Find the biaxial strain in the (0001) plane that brings the minimum direct gap of Hf2Se3S (P3m1) to 1.484 eV within 0.008 eV. Calculations use r2SCAN+D3(BJ) in GPAW. The available settings are -3, -2, -1 and 0 %. Runs cannot be performed anywhere else.

The first run, at 0 %, gives 1.584 eV. The first run, at the outermost setting, gave a value that is too high. With that, the search can only move in one direction. Next comes -2 %, with a result of 1.480 eV.

This falls within the tolerance, which ends the search. Exactly 1.484 eV corresponds, by interpolation, to about -1.92 %.